Finding the biaxial strain in the (001) plane that gives Al2GaInAs3P (Pm) the density we want

The question here is simple: which biaxial strain in the (001) plane gives Al2GaInAs3P (Pm) a density of 4.28 g/cm³, to within 0.01 g/cm³? We answer it step by step with MS2 calculations in GPAW. Each calculation has to use one of the settings listed here: 0, +0.5, +1 and +1.5 %.

At 0 %, the first run comes out at 4.37 g/cm³.
At the moment the value is too high. It helps to recall that stretching a crystal usually lowers its density. Following this, we choose +1 %, and the result is 4.31 g/cm³.
A straight line through the last two runs reaches the target at about +1.50 %. The nearest setting available is +1.5 %, which gives 4.28 g/cm³.
The result is close enough to the target value of 4.28 g/cm³, so no further runs are needed.